We want to know at which pressure the density of OsAsP (Pmn2_1) comes to 10.76 g/cm³, allowing 0.02 g/cm³ either way. PBEsol calculations in GPAW will tell us. You can only run the calculation at the following settings: 0, 2, 4, 6 and 8 GPa.

The first run, at 0 GPa, gives 10.46 g/cm³. We move to 2 GPa, since the value so far is too low and pressure raises the density. This run gives 10.56 g/cm³. A straight line through the last two runs reaches the target at about 6.0 GPa. The nearest available setting is 6 GPa, which gives 10.76 g/cm³. This lies within the tolerance of the target, so no further runs are needed.

All runs so far are summarised below, listed in the order in which they were made.

| pressure (GPa) | density (g/cm³) |
|---|---|
| 0 | 10.46 |
| 2 | 10.56 |
| 6 | 10.76 |